This search looks for the biaxial strain in the (001) plane that brings the volume per atom of BAs (zinc blende) to 13.3 Å³. A deviation of up to 0.1 Å³ is accepted. All runs use PET-OMat-S+D3(BJ) in UPET. Only the settings -3, -1.5, 0, +1.5 and +3 % were available for the runs.

A first calculation at 0 % returns 13.6 Å³. The value obtained so far is too high. Since stretching a crystal usually gives it more volume, the search moves to -1.5 %. This run gives 13.3 Å³. The result falls within the tolerance. In total, the search took two runs.